## Finding the share of Al replaced by In that gives AlNi (CsCl type) the maximum zone-centre vibration frequency we want

To find the share of Al replaced by In at which the maximum zone-centre vibration frequency of AlNi (CsCl type) comes to 311.66 cm⁻¹ (within 8.00 cm⁻¹), I did a series of PBEsol calculations with VASP. Keep in mind that the calculations can only be done at 0, 33.3, 66.7 and 100 %.

At 100 %, the first result was 183.26 cm⁻¹. After the first result came back too low at an end of the range, the search could only go one way. 33.3 % was next in line and returned 312.28 cm⁻¹. This lands close enough to the target of 311.66 cm⁻¹, and the search ended after two runs.